# Target transverse strain for PtRhO4 (Cmmm): a search over strain along [010] under uniaxial stress

At which strain along [010] under uniaxial stress does the transverse strain of PtRhO4 (Cmmm) reach 0.190 %, within 0.030 %? I answer this with PBEsol calculations in VASP. I can run calculations only at the following settings: -1.5, -0.75, +0.75 and +1.5 %.

Run one, at +0.75 %: -0.123 %.

My current result is too low, and a crystal that is stretched in one direction usually shrinks across it. I therefore chose -1.5 % and obtained 0.277 %.

From a straight line through the last two points, the target lies at roughly -1.01 %. I use -0.75 % and get 0.139 %.

The search ends without a match. Results for -1.5 % and -0.75 %, adjacent settings, fall on either side of 0.190 %, and both are outside the tolerance. -0.75 % comes closest at 0.139 %. Interpolating linearly between them, I estimate the target setting at about -1.03 %.